The goal is a band gap of 1.099 eV, within 0.040 eV, and the candidates are 11 crystals that contain gallium. Calculations with PBEsol+D3 in GPAW 26.7.0 are done for one candidate at a time. For each candidate, the mean nearest-neighbour distance has been calculated before. These values are collected in the table below.

```
candidate,structure,mean nearest-neighbour distance (Å)
GaSb,zinc blende,2.6320
Ga2PBr,R3m,2.4780
Ga2SeS,P6_3mc,2.3966
Ga4AsPN2,I-42m,2.1252
GaTlTeSe,R3m,2.6352
Ga3AlAs4,P3m1,2.4476
GaBP2,Cm,2.0625
Ga2AsP,P-4m2,2.3922
AlGaInN3,P3m1,1.9527
Ga3AlN4,P3m1,1.9345
GaIn5Se5S,P3m1,2.5783
```

For crystals that contain gallium, earlier results indicate that the band gap is mostly smaller where the mean nearest-neighbour distance is larger. The choice of candidates follows this trend.

First, Ga2PBr is calculated, giving 1.013 eV. This is too low, so the next candidate has a smaller mean nearest-neighbour distance: Ga3AlAs4, whose mean nearest-neighbour distance is 2.4476 Å. It gives 0.664 eV. For Ga3AlAs4, the value moved away from the target rather than toward it. The mean nearest-neighbour distance is therefore not all that counts, and the search goes on. Since the value is too low, the next choice is Ga2AsP, with a smaller mean nearest-neighbour distance of 2.3922 Å. The result is 1.084 eV. This crystal meets the requirement, and the search ends here.